The aim is to find the pressure at which WMoS4 (C2/m) has a lattice parameter b of 3.105 Å, within 0.002 Å. The runs were made with PBE+D3(BJ) in the unnamed code. The choice is limited to 0, 1.5, 3 and 6 GPa, since these are the only settings at which runs can be made.

The first run, at 0 GPa, gives 3.153 Å. It is known that pressure usually shortens the lattice parameters. As the value obtained so far is too high, the search moves to 3 GPa, and the result there is 3.127 Å.

A straight line through the last two runs reaches the target at about 5.5 GPa. The nearest available setting is 6 GPa, which gives 3.105 Å. This is within the tolerance of the target, so the search ends after three runs.

All runs from the preceding steps appear in the table below, kept in the order in which they were made.

```
pressure (GPa)  b (Å)
0               3.153
3               3.127
6               3.105
```